This section searches 14 crystals that contain indium for one whose minimum direct gap is 2.10 eV, within 0.07 eV. Each candidate is calculated separately with HSE06 in VASP. Before these calculations, the structures had been relaxed with PBE.

The table below lists each candidate together with its mean atomic mass, which is already known.

| candidate | mean atomic mass (u) |
|---|---|
| Sc8AlInN10 (P-1) | 32.08 |
| Y3Sc4InN8 (Pm) | 42.09 |
| InAu7O4 (C2/m) | 129.80 |
| AlInCu2Se4 (P-3m1) | 73.10 |
| AlInSbAs (P3m1) | 84.62 |
| Sc3InO6 (R3) | 34.57 |
| GaIn3P4 (P-43m) | 67.26 |
| ScInN2 (P-3m1) | 46.95 |
| Sr2In2O5 (Ima2) | 53.88 |
| YSc2InN4 (Cmmm) | 43.71 |
| VInO4 (Cmmm) | 38.29 |
| Ga2InAsP2 (I-4m2) | 65.19 |
| In8Te6SeS (Cmm2) | 112.20 |
| Ga2InN3 (P6_3mc) | 49.38 |

The choice was guided by a trend found in earlier results for crystals that contain indium: where the mean atomic mass is higher, the minimum direct gap is mostly smaller.

For the first candidate, Sc3InO6, the minimum direct gap comes out as 5.43 eV.

The result lies above the target, so In8Te6SeS, whose mean atomic mass is higher at 112.20 u, is calculated next. It yields 0.43 eV.

A linear estimate from the last two results places the target near a mean atomic mass of 86.27 u. The closest remaining candidate is AlInSbAs (84.62 u), which gives 0.55 eV.

The result lies below the target, so ScInN2, whose mean atomic mass is lower at 46.95 u, is calculated next. It yields 2.12 eV.

This crystal is therefore the one sought.